**Finding the biaxial strain in the plane normal to [001] that gives Sn (I4_1/amd) a wanted pressure**

Using PBE in the unnamed code, the pressure of Sn (I4_1/amd) is calculated at several values of the biaxial strain in the plane normal to [001] until it comes to 1.2 GPa, within 0.2 GPa. Only the following settings can be run: -4.86, -1.82, -0.69, -0.45, +0.64 and +1.04 %.

We start at +1.04 % and obtain −0.5 GPa. The value so far is too low. Since stretching a crystal lowers the pressure in it, the next setting should lie on the side that corrects this, so the next run uses −0.45 %. It gives 0.4 GPa.

A linear estimate through the two latest runs points to about −1.77 %. Taking the nearest setting, −1.82 %, we obtain 1.1 GPa. With this, the target 1.2 GPa is met within the tolerance. The search is complete.